HfTa2V2C5 (Immm): solving for the biaxial strain in the (010) plane that yields a given mean nearest-neighbour distance

This search looks for the biaxial strain in the (010) plane that brings the mean nearest-neighbour distance of HfTa2V2C5 (Immm) to 2.1572 Å within 0.0020 Å, using GPAW with PBEsol. You can choose from -1.6, -0.8, 0, +0.8 and +1.6 %. Other settings cannot be run.

To begin, we calculate at +0.8 %. The result is 2.1458 Å.

So far the value is too low, and stretching a crystal usually moves its atoms apart. That points to +1.6 % as the next setting, and it gives 2.1570 Å. This meets the target within the tolerance. The search took two runs in total.